Among 12 crystals that contain nitrogen, we seek one with a net spin moment per atom of 0.9 μB (within 0.1 μB). Candidates are calculated singly, with WC in GPAW, until one meets this. Before these calculations, the structures were relaxed with PBEsol. Earlier calculations give the density of states near the Fermi level for every candidate, as set out in the following table.

```
candidate           DOS within 0.2 eV of the Fermi level (states/eV per atom)
HfCr2N3 (I4/mmm)                                                        0.436
Fe4N (Pm-3m)                                                            1.091
HfTiCrN3 (I4mm)                                                         0.353
Mg4VN4 (P-43m)                                                          0.327
Co4N (Pm-3m)                                                            1.329
ZrHfCrN3 (I4mm)                                                         0.355
TaVN2 (P4/mmm)                                                          0.688
TiCr3N4 (Pm-3m)                                                         0.736
CrMoN2 (R-3m)                                                           0.628
Ta2Nb2CrN5 (P-6m2)                                                      0.300
VZn4N4 (P-43m)                                                          0.370
MnBeN2 (P6_3/mmc)                                                       0.362
```

Earlier results for crystals that contain nitrogen show that those with a higher density of states near the Fermi level mostly have a larger net spin moment per atom. This guides the choice of the next candidate.

We start with CrMoN2. Its net spin moment per atom is 0.7 μB.

The result is below the target. We therefore move to a higher density of states near the Fermi level and take TiCr3N4 (0.736 states/eV per atom), which gives 0.9 μB.

Since this agrees with 0.9 μB, the crystal sought has been found, after two runs.